The question is at which biaxial strain in the (0001) plane the mean nearest-neighbour distance of ZrTiS4 (P-3m1) reaches 2.4910 Å, within 0.0020 Å. Calculations with PBE+D3(BJ) in GPAW answer it. Runs can be carried out at -2.4, -1.2, 0, +1.2 and +2.4 % and at no other settings.

A first calculation at 0 % yields 2.4868 Å. At this point the value is too low. The relevant fact is that stretching a crystal usually moves its atoms apart. This points to +2.4 % as the next setting. The run gives 2.5048 Å. The results at 0 % and +2.4 % bracket the target. So +1.2 %, between these two, is tried next. It gives 2.4957 Å. Settings 0 % and +1.2 % sit next to each other in the range. Their results bracket the target of 2.4910 Å. Yet both are outside the tolerance. We report 0 % as the closest, with 2.4868 Å. A linear estimate between them gives about +0.6 %.